The question here is which of 9 crystals that contain gallium has a formation energy of -1.1109 eV/atom, within 0.0800 eV/atom. The formation energy is calculated one candidate at a time with PBEsol in Quantum ESPRESSO 7.5.

For each candidate, the mean nearest-neighbour distance is already known from previous calculations. The values are:

| candidate | mean nearest-neighbour distance (Å) |
|---|---|
| ScGaN2 (Imma) | 2.1463 |
| V2AlGaO8 (P-1) | 1.7932 |
| GaCuO2 (P6_3/mmc) | 1.8805 |
| Ga3SbN4 (P-43m) | 2.0175 |
| LiGaO2 (P4_12_12) | 1.8615 |
| MgZnGa4O8 (F-43m) | 1.9775 |
| GaCoNiCu (F-43m) | 2.4459 |
| AlGa2SbAs2 (Imm2) | 2.4993 |
| Al3Ga2BN6 (P31m) | 1.7712 |

The choice of candidates is guided by earlier results for crystals that contain gallium, in which a larger mean nearest-neighbour distance mostly came with a higher formation energy.

A first calculation, for GaCoNiCu, yields -0.0699 eV/atom. Since the value is too high, the next candidate is ScGaN2, with a smaller mean nearest-neighbour distance of 2.1463 Å. Its result is -1.0815 eV/atom. This crystal therefore meets the requirement, which completes the search.